An in-plane stress of -10.1 GPa, within 1.0 GPa, was sought for SnO2 (rutile) by varying the biaxial strain in the (110) plane. All runs were performed with PBE in VASP. Results can be obtained at -2.4, -1.2, +1.2 and +2.4 %, and at no other settings.

The first run, at -1.2 %, gave -6.0 GPa.

Because more stretching needs more tensile stress, a value that is too high indicates on which side the next setting should lie. Accordingly, -2.4 % was tried, with a result of -12.8 GPa. No setting was found to meet the target. Results for -2.4 % and -1.2 %, which are adjacent among the available settings, enclose -10.1 GPa, yet both lie outside the tolerance. Linear interpolation places the target near -1.9 %. The closest result, -12.8 GPa, was obtained for -2.4 %.